At which pressure does the lattice parameter a of Zr2Pb3O7 (I4/mmm) reach 4.102 Å, within 0.005 Å? revPBE calculations in the unnamed plane-wave code answer this. The answer is limited to the computed settings, which are 0, 3, 6 and 12 GPa.

A first calculation at 0 GPa yields 4.209 Å. The last result is too high. As pressure usually shortens the lattice parameters, the next candidate is 6 GPa, whose run gives 4.149 Å. Drawing a straight line through the last two runs puts the target near 10.7 GPa. The closest available setting is 12 GPa, which gives 4.099 Å. This value is close enough to 4.102 Å, so no further runs are needed. Total: three runs.